The question here is at which pressure the Fermi velocity of TiRu (CsCl type) reaches 6.66 ×10⁵ m/s, within 0.02 ×10⁵ m/s. We answer it with PBEsol calculations in VASP 6.6.1. Only the settings 0, 3, 6 and 9 GPa were available for the runs.

The first run, at 3 GPa, gives 6.77 ×10⁵ m/s. Because the value lies above the target and the direction is not yet known, we add a run at 9 GPa. It yields 6.98 ×10⁵ m/s. Drawing a straight line through the two most recent points gives roughly −0.1 GPa for the target. The closest setting we can use is 0 GPa, and it yields 6.66 ×10⁵ m/s. The result is close enough to the target of 6.66 ×10⁵ m/s, and the search stops after three runs.